The share of Sb replaced by As at which the lattice parameter b of BiSb3Te5Se (Cm) reaches 4.1930 Å, within 0.0090 Å, is sought by calculations with PBE+D3(BJ) in VASP. Runs are restricted to 0, 33.3, 66.7 and 100 %.

The initial calculation is performed at 66.7 % and yields 4.1471 Å.

This is too low, and one run does not show which way to go, so a second run is made at 100 %. It gives 4.0893 Å.

A straight line through the last two runs reaches the target at about 40 %. The nearest available setting, 33.3 %, gives 4.1985 Å.

This is within the tolerance, and the search ends after three runs.